Screening crystals of space group F-43m by minimum direct gap

Calculations with the unnamed code, using r2SCAN, are performed candidate by candidate in order to find which of 10 crystals of space group F-43m has a minimum direct gap of 3.04 eV, within 0.10 eV. Earlier calculations give the formation energy of each candidate, as listed in the table below.

| candidate | formation energy (eV/atom) |
|---|---|
| BaSrHfTiO6 | -3.526 |
| KSrLaTeO6 | -2.182 |
| HgSO4 | -0.927 |
| Mg4SiSnO8 | -2.717 |
| BaNaTiBiO6 | -2.272 |
| SrZrSnPbO6 | -2.577 |
| BaSrZrHfO6 | -3.601 |
| LaHfAlPbO6 | -3.114 |
| BaSrZrSnO6 | -3.036 |
| CaLaAgTeO6 | -1.897 |

In earlier results for crystals of space group F-43m, the formation energies and minimum direct gaps have mostly moved in opposite directions, a higher formation energy usually meaning a smaller minimum direct gap. The selection follows this pattern. We begin with HgSO4, which gives 2.49 eV. To raise the result, a candidate with a lower formation energy is needed, and KSrLaTeO6 (-2.182 eV/atom) is calculated next, giving 2.98 eV. As the value lies within the tolerance of the target, this crystal is the one sought, found after two runs.